Selecting from crystals that contain gallium by formation energy

We look for a crystal among 10 crystals that contain gallium whose formation energy is -2.95 eV/atom, to within 0.06 eV/atom. Each candidate is calculated in turn with PBEsol, using VASP. To guide the choice, the table below gives the known mean atomic mass of every candidate.

```
candidate,structure,mean atomic mass (u)
Ga2PN,R-3m,46.1
Y2AlGaO6,Cm,37.1
Ga5As4P,R3m,67.9
GaInO2,P6_3/mmc,54.1
YGa3Ni,Cmmm,71.4
AlGaCu6F12,R-3m,35.3
AlGa2In3As6,C2,80.0
Ga4In4BiSb3As4,R3m,100.8
Al4GaAsP4,I-4,37.6
Al3Ga2As3P2,R3m,50.7
```

The choice of candidates is guided by earlier results for crystals that contain gallium, in which a higher mean atomic mass mostly came with a higher formation energy.

The search begins with Ga4In4BiSb3As4. Its calculated formation energy is -0.13 eV/atom.

The result lies above the target. We therefore move to a lower mean atomic mass and calculate Y2AlGaO6 (37.1 u), which yields -2.97 eV/atom.

It matches the target of -2.95 eV/atom within the tolerance, and the search stops after two runs.